The target is a shear modulus of 182.13 GPa, within 5.00 GPa. There are 17 crystals that contain tantalum to choose from. Each is calculated in turn with PET-OMat-S in UPET 0.3.1.

The table below shows the formation energy for each candidate. The values come from earlier calculations.

| candidate | structure | formation energy (eV/atom) |
|---|---|---|
| TiTaC | R3m | -0.61 |
| TaW14Mo | I-42m | 0.09 |
| Ta3NbGe4Bi2Sb2 | I4mm | -0.09 |
| TaNbSi2 | Pmmm | -0.26 |
| TaN | P-62m | -1.19 |
| Zr3Ta2CN4 | Amm2 | -1.10 |
| TaNb2P3 | Amm2 | -0.97 |
| TaFeSb | half-Heusler | -0.28 |
| TaWC | P3m1 | -0.36 |
| Ta3NbN4 | C2/m | -1.10 |
| Ta5NbC3N3 | Imm2 | -0.73 |
| TaNbGa6 | Cmmm | -0.23 |
| TiTaRu2 | P2/m | -0.16 |
| Ta4SeS3N4 | I4mm | -0.84 |
| Ta3Ir4MoSi4 | Pm | -0.74 |
| TaVC2 | Imm2 | -0.21 |
| ScTaPd6 | P4/mmm | -0.68 |

Earlier results for crystals that contain tantalum show a trend. Those with a higher formation energy mostly have a lower shear modulus. We use this to guide the choice. For TaFeSb, the first candidate, the calculated shear modulus is 80.55 GPa. This is too low, so the next candidate has a lower formation energy: TaN, with -1.19 eV/atom. It gives 179.34 GPa. The value fits the target within the tolerance. The search ends after two runs.